The biaxial strain in the (0001) plane that brings the c-axis Drude plasma energy of TiB2 (P6/mmm) to 3.85 eV ± 0.03 eV is sought, using PBEsol in the unnamed plane-wave code. Permitted settings for the runs are -4.5, -3, -1.5 and 0 %. Intermediate values are not available.

Starting at 0 % gives 3.43 eV. The opening run at the end of the available range fell short of the target. With one side excluded, -3 % is tried next. It gives 3.86 eV. The result lies within the tolerance, and no further runs are needed.